## Finding the biaxial strain in the (001) plane that gives ThGeO4 (I4_1/a) its wanted strain normal to the plane

This search asks at which biaxial strain in the (001) plane ThGeO4 (I4_1/a) reaches a strain normal to the plane of −0.76 %, within 0.20 %. UPET with PET-OMat-S supplies the values. Only the settings -1.5, -0.75, +0.75 and +1.5 % are available for a run, and the search stays within them.

Starting at +1.5 %, we find −1.51 %. At this point the value is too low. The next run uses −0.75 %, because a crystal that is stretched in a plane usually gets thinner across it, and it gives 0.79 %. A straight line through the last two runs reaches the target at about +0.77 %. The nearest available setting is +0.75 %, and it gives −0.76 %. The search ends here, since the result matches −0.76 % within the tolerance.